Using PBE+D3(BJ) in the unnamed code, we searched for the share of P replaced by As giving a lattice parameter c of 9.8493 Å for PH4F (P6_3mc), to within 0.0200 Å. The search was limited to the settings for which runs were possible, namely 0, 25, 50, 75 and 100 %.

We started at 75 %, which gave 9.7457 Å.

As the value was too low and the direction unclear, we made a second run at 100 %. The result was 9.8561 Å.

It was within the tolerance, so the search stopped there.